# Screening crystals that contain lead by formation energy

Calculations with PET-OMat-S in UPET, made for one candidate at a time, are to find which of 9 crystals that contain lead has a formation energy of 0.621 eV/atom, within 0.050 eV/atom. The table below lists the mean nearest-neighbour distance of each candidate, taken from calculations made earlier.

| candidate | structure | mean nearest-neighbour distance (Å) |
|---|---|---|
| AlPbAsSe | P4/mmm | 2.86 |
| MgZnPb6Te8 | P2/m | 3.15 |
| Ge5Sn2Pb | R3m | 2.62 |
| GeSnPb2Cl8 | P2/m | 2.93 |
| GePb3C2 | Imm2 | 2.42 |
| Pb3SeS2 | I4/mmm | 3.00 |
| SiGePbC | P3m1 | 2.14 |
| CdW6PbSe6 | P-6 | 2.75 |
| CdPbSe2 | P3m1 | 2.76 |

Among crystals that contain lead, a larger mean nearest-neighbour distance has mostly gone together with a lower formation energy in earlier results, and the choice of candidates follows this trend.

The calculation for the first candidate, AlPbAsSe, yields -0.158 eV/atom. Too low a result calls for a smaller mean nearest-neighbour distance. The choice falls on Ge5Sn2Pb, whose mean nearest-neighbour distance is 2.62 Å, and it gives 0.128 eV/atom. By a linear estimate, a mean nearest-neighbour distance of about 2.21 Å should meet the target. Among the remaining crystals, SiGePbC lies nearest with 2.14 Å. Its result is 0.600 eV/atom. This crystal is therefore the one sought, and the search ends.